The question is which of 13 crystals that contain tungsten reaches an elastic constant C44 of 179.4 GPa, with a tolerance of 7.0 GPa. PET-OMAD-S calculations in UPET test one candidate at a time. The table lists the formation energy for each candidate, taken from earlier calculations.

```
candidate    structure  formation energy (eV/atom)
Ta3V2WC6           P-6                       -0.06
TiW4              R-3m                       -0.09
ZrTi2W3N6         P3m1                       -1.02
TaWMoAs3         P-6m2                       -0.26
TiWMo2Si8        I-4m2                       -0.54
W2Si3C5            R3m                        0.12
TiAl7Rh3W         P312                       -0.43
W2Si3C5          I-4m2                        0.17
V2W        cubic Laves                       -0.04
TiWSi2           P-6m2                       -0.35
TaW2Mo           F-43m                       -0.09
NbWSi2C4          P3m1                        0.13
ZrNbWC3           P3m1                       -0.52
```

Earlier results for crystals that contain tungsten link formation energy and elastic constant C44: where the formation energy is higher, the elastic constant C44 is mostly lower. This rule guides the search.

Calculated first, NbWSi2C4 gives an elastic constant C44 of 4.3 GPa. That is too low, so a crystal with a lower formation energy comes next: TiWMo2Si8, with -0.54 eV/atom. It gives 159.8 GPa. That lies below the target. Choosing a lower formation energy leads to ZrTi2W3N6, at -1.02 eV/atom, which gives 222.3 GPa. The results and the rule behind the search point to a formation energy between -1.02 eV/atom and -0.54 eV/atom, and none of the untried candidates lies within that range. Of the crystals computed in three runs, TiWMo2Si8 came closest, at 159.8 GPa.